At which pressure does the mean nearest-neighbour distance of SrS (rock salt) come to 2.9357 Å, within 0.0060 Å? This is determined by calculations with PET-OMat-S in UPET 0.3.1. The available settings are limited to 0, 2, 4, 6 and 8 GPa, and no runs are possible in between.

Run 1 at 0 GPa: 3.0312 Å. The result so far is too high, and pressure usually brings the atoms closer together. On that basis the search continues with 4 GPa, which returns 2.9600 Å. A straight line through the last two runs reaches the target at about 5.4 GPa. The nearest available setting, 6 GPa, gives 2.9315 Å. The search ends here, since the result is close enough to the target. Total: three runs.

For reference, the following table gives every run made so far, in chronological order.

```
pressure (GPa)  mean nearest-neighbour distance (Å)
0                                            3.0312
4                                            2.9600
6                                            2.9315
```